An elastic constant C33 of 506 GPa, within 10 GPa, is the target for a search among 9 crystals that contain gallium. The calculations use PBEsol in VASP, one candidate after another.

The following table lists the formation energy for every candidate, taken from earlier calculations.

```
candidate   structure  formation energy (eV/atom)
ScGa2InN4       P-42m                      -0.683
Sc2GaInS6          R3                      -1.205
Ga3AsP2         I-4m2                      -0.368
GaIn5P6          P3m1                      -0.217
Al3Ga2As4P      I-4m2                      -0.405
GaHgSbTe          R3m                      -0.128
Ga5As2P3          R3m                      -0.360
GaN          wurtzite                      -0.627
TaGaO4       I4_1/amd                      -2.439
```

For crystals that contain gallium, earlier results link a higher formation energy to a lower elastic constant C33 in most cases. The choice of the next candidate follows this trend.

1. The calculation for GaIn5P6 comes first and yields 140 GPa.
2. The result is too low. A crystal with a lower formation energy follows, TaGaO4 at -2.439 eV/atom, and gives 511 GPa.

This crystal meets the target of 506 GPa within the tolerance and is the one that was looked for.